## Which biaxial strain in the (001) plane yields the wanted density in GaInSb2 (P-4m2)

The goal is the biaxial strain in the (001) plane at which GaInSb2 (P-4m2) has a density of 5.85 g/cm³, to within 0.01 g/cm³. Each run uses LDA in CP2K 2026.2. The choice of setting is limited to -2, -1, 0, +1 and +2 %.

We start at 0 % and get 5.79 g/cm³. The result is too low, and stretching a crystal usually lowers its density. So -2 % is the next setting. It yields 5.91 g/cm³. A linear estimate from the last two points gives about -1.0 %. We run the closest available setting, -1 %, and get 5.84 g/cm³. This meets the target, 5.85 g/cm³, within the tolerance. The search took three runs.